The strain along [010] under uniaxial stress is sought at which the uniaxial stress of Ti4CN3 (Cmmm) reaches 4.5 GPa, within 0.8 GPa. This is answered by calculations with r2SCAN in VASP 6.6.1. The runs are limited to -1.6, -0.8, +0.8 and +1.6 %.

The search is started at −0.8 %. The result is −4.3 GPa. +0.8 % is chosen next. The reason is that the current value is too low and more stretching needs more tensile stress. The run at +0.8 % gives 4.1 GPa. With this, the tolerance is met after two runs. No further runs are made.